Tuning the density of BAs (zinc blende) through the pressure

We want to find the pressure at which the density of BAs (zinc blende) reaches 5.30 g/cm³, within 0.02 g/cm³. To answer this, we run PBEsol calculations in the unnamed code. For this question, results are available only for -2, -1, 0, 0.9, 2.1, 4.5, 9, 15, 22.5 and 30 GPa.

A first run at 0 GPa gives a value of 5.25 g/cm³.

The result is too low. Physics helps with the next choice here: pressure raises the density. Following this, we move to 0.9 GPa, which gives 5.29 g/cm³. With this, the target of 5.30 g/cm³ is met within the tolerance, and we stop.